Searching sheets that contain tin for a given effective hole mass

Target: an effective hole mass of 0.48 mₑ, within 0.02 mₑ. Candidates: 11 sheets that contain tin. Each is calculated in turn with r2SCAN+rVV10, using VASP. Known band gaps of the candidates, from earlier calculations:

```
candidate            form  band gap (eV)
SnSb2Te4         2 layers           0.55
HfSnO3           2 layers           2.72
SnSe2        single layer           1.10
SnSeS            2 layers           1.11
GeSnS3       single layer           2.23
SnSb2Te2Se2  single layer           0.57
GeSnSb4Te8   single layer           0.61
GeSn2Se3S3       2 layers           0.69
PtSn2Se3S3       2 layers           1.19
SnPbTe2          3 layers           0.32
SnSe             2 layers           1.15
```

Earlier results for sheets that contain tin show that those with a larger band gap mostly have a larger effective hole mass. This guides the choice.

The first candidate is GeSnS3. Its effective hole mass comes out as 1.80 mₑ. To lower the result, the next crystal has a smaller band gap: SnPbTe2, 0.32 eV, giving 0.12 mₑ. A linear estimate puts the target at a band gap of about 0.73 eV. GeSn2Se3S3, at 0.69 eV, is the nearest remaining candidate and gives 0.52 mₑ. The last two results give a linear estimate of about 0.65 eV for the band gap. Among the rest, GeSnSb4Te8 (0.61 eV) is nearest. It gives 0.38 mₑ. After four runs, the search ends without a match. The results so far and the rule that guided the search put the wanted band gap between 0.61 eV and 0.69 eV, but no untried candidate falls in that range. The closest result was that of GeSn2Se3S3, at 0.52 mₑ.